Using PBE in the unnamed plane-wave code, calculate the work function of 9 films that contain silicon one by one until one comes to 4.60 eV within 0.02 eV. The candidates and their mean nearest-neighbour distances, known from earlier runs:

```
candidate         crystal structure                     film  mean nearest-neighbour distance (Å)
CoNiSi3Ge(11-20)                  –   8 Å, Co at the surface                               2.3421
Pd2SiGe(001)                   P2_1                   10.7 Å                               2.4527
ZrHfSi2(100)                 P2_1/m                   10.6 Å                               2.6182
ZrTiSi3Ge(100)                   C2                    4.4 Å                               2.5060
PdRu4Si2Ge(100)                   –  10 Å, Pd at the surface                               2.4423
SiGe2Pb(11-20)                  R3m                    6.3 Å                               2.4840
TaWSi2Ge2(100)                 C2/m                    4.1 Å                               2.5628
W3Si4Ge2(100)                  C2/m                   16.0 Å                               2.6084
W3MoSi8(010)                   Cmmm                   11.8 Å                               2.5666
```

In earlier results for films that contain silicon, a smaller work function was mostly found together with a larger mean nearest-neighbour distance. This steers the choice.

For ZrHfSi2(100), taken first, the calculated work function is 3.60 eV. Too low, so next a crystal with a smaller mean nearest-neighbour distance: CoNiSi3Ge(11-20) (mean nearest-neighbour distance 2.3421 Å), which gives 4.87 eV. That is above the target. Moved to a larger mean nearest-neighbour distance with Pd2SiGe(001), at 2.4527 Å. Result: 4.44 eV. The last two results, joined by a straight line, meet the target at a mean nearest-neighbour distance of about 2.4115 Å. Of the remaining crystals, PdRu4Si2Ge(100) (2.4423 Å) is closest. It gives 4.59 eV. Match found: this is the crystal that was looked for. Search closed.